## Matching a wanted band gap among crystals that contain germanium

Which of 10 crystals that contain germanium has a band gap of 3.64 eV, within 0.10 eV? To find out, the band gap is calculated with PBE in GPAW 26.7.0 with local orbitals, one candidate at a time. The following table lists the known mean atomic mass of each candidate.

```
candidate,structure,mean atomic mass (u)
GeO2,P4_32_12,34.88
SiGeO4,F-43m,27.45
Si2Ge2PbC,P3m1,70.11
SiGeO4,R-3m,27.45
Ge3SnO8,C2/m,38.72
Si7Ge3,Imm2,41.45
GeTe,R3m,100.11
Si5Ge3,Pm,44.79
SiGe2SnPb8,I4/mmm,162.47
SiGePb4,P4/mmm,154.92
```

Earlier results for crystals that contain germanium show that those with a higher mean atomic mass mostly have a smaller band gap. This guides the choice of the next candidate.

Calculated first, Si7Ge3 yields a band gap of 0.58 eV. The value is below the target, so the next choice is SiGeO4 (F-43m), with a lower mean atomic mass of 27.45 u, and it gives 3.72 eV. The value lies within the tolerance, which makes this crystal the answer to the search.